Task: find the pressure at which the mean nearest-neighbour distance of LiZnSb (P6_3mc) reaches 2.70 Å, within 0.01 Å. Calculations use MACE-MPA-0 in MACE 0.3.16. Runs are possible at 0, 1.5, 3 and 6 GPa only.

We begin at 0 GPa and get 2.75 Å.

The last result was too high. The next step follows because pressure usually brings the atoms closer together. It is 1.5 GPa, which gives 2.72 Å.

The last two points, joined by a straight line, hit the target near 2.5 GPa. Next run: 3 GPa. Result: 2.70 Å.

The target was 2.70 Å. This result is within the tolerance, so the search stops.